For TiO2 (Pnma), the question is what thickness of a film with (001) faces gives a mean nearest-neighbour distance of 1.839 Å, within 0.001 Å. Runs at different settings were calculated in GPAW with PBEsol. No settings other than 4.5, 9, 13.6 and 18.1 Å can be used in the calculations.

Starting at 18.1 Å, the calculated value is 1.833 Å. Since the first result was too low and it came from the setting at the very end of the range, the search had to move in the only direction left. This led to 13.6 Å, which gave 1.834 Å. The last step went the right way but not far enough, so the next run goes further, to 9 Å. This gives 1.839 Å. This result is close enough to the target of 1.839 Å, and the search stops after three runs.